Tuning the volume per atom of AlIn3O6 (R3) through the biaxial strain in the (11-20) plane

The question is at which biaxial strain in the (11-20) plane the volume per atom of AlIn3O6 (R3) reaches 11.70 Å³, to within 0.01 Å³. Calculations with VASP at the r2SCAN level are used to answer it. Calculations are, however, available only at 0, +0.5, +1 and +1.5 %, so the answer must be drawn from these settings alone.

We begin at 0 %, which gives 11.57 Å³.
+1 % is the setting taken next. The reasoning is straightforward: the value is at present too low, and stretching a crystal usually gives it more volume. At +1 % the calculation gives 11.70 Å³.
The result lies within the tolerance, so no further runs are needed.